**Screening crystals that contain arsenic for a chosen density**

Let us find, among 11 crystals that contain arsenic, one whose density is 5.6 g/cm³ within 0.1 g/cm³. We calculate the candidates one by one with vdW-DF-cx in SIESTA. The table below gives the mean atomic mass of each candidate, which is known beforehand.

| candidate | mean atomic mass (u) |
|---|---|
| BAs (Fmm2) | 42.9 |
| In6AsP5 (R3) | 76.6 |
| GaBAsN (P-6m2) | 42.4 |
| BiAsTe (P3m1) | 137.2 |
| Sc2AlAs3 (P-6m2) | 56.9 |
| GaIn3As4 (P-43m) | 89.2 |
| Be2Si2AsP3 (Pm) | 30.3 |
| VInAs2I2 (Cm) | 94.9 |
| AlAs (zinc blende) | 51.0 |
| GaAlAs2 (Cm) | 61.6 |
| Be2Si2As3P (Pm) | 41.2 |

Among crystals that contain arsenic, a higher mean atomic mass has mostly gone with a higher density in earlier results, which tells us where to look.

1. The first candidate is GaIn3As4. Its density comes out as 5.4 g/cm³.
2. Being below the target, the result points to a higher mean atomic mass. For VInAs2I2 (mean atomic mass 94.9 u), the calculation gave 5.6 g/cm³.

The calculation for VInAs2I2 gives 5.6 g/cm³, which meets the target of 5.6 g/cm³. In all, the search needed two runs.